At which thickness of a film with (110) faces does the ionisation energy of InP (zinc blende) come to 5.780 eV, to within 0.010 eV? This question is addressed through HSE06@PBE calculations carried out in GPAW. Prior to these calculations, the crystal structures had been relaxed with PBEsol. The runs are restricted to 4.2, 10.4, 16.6 and 22.8 Å, and no other settings are available.

The initial run was made at 22.8 Å and produced 5.555 eV. The starting setting was the most extreme one available. Its value fell short of the target. Settings on the far side do not exist, so the search moved the other way. With 10.4 Å, the value is 5.572 eV. As the last step did not go far enough, though in the right direction, the next setting was 4.2 Å. It produced 5.782 eV. The search is therefore complete, having required three runs in total.

The runs described above are listed below in the order in which they were carried out.

| thickness (Å) | ionisation energy (eV) |
|---|---|
| 22.8 | 5.555 |
| 10.4 | 5.572 |
| 4.2 | 5.782 |